### Finding the share of Ga replaced by In that gives AlGa3O6 (R3) a wanted elastic constant C12

At which share of Ga replaced by In does the elastic constant C12 of AlGa3O6 (R3) reach 155.7 GPa, within 0.8 GPa? To answer this, calculations with PBEsol in the unnamed plane-wave code are run at several settings. In answering it, we can draw only on calculations at 0, 33.3, 66.7 and 100 %, the settings at which runs are possible.

The search opens with a run at 66.7 %, and the result is 157.6 GPa. The result is too high, but a single run leaves the direction open. A second calculation at 33.3 % gives 168.6 GPa.

The direction proved wrong, so we go to the other side, to 100 %, where the result is 155.5 GPa. The result is close enough to the target value of 155.7 GPa to fall within the tolerance, and the search is complete after three runs. If we interpolate between the calculated points, the value of exactly 155.7 GPa corresponds to roughly 96.8 %.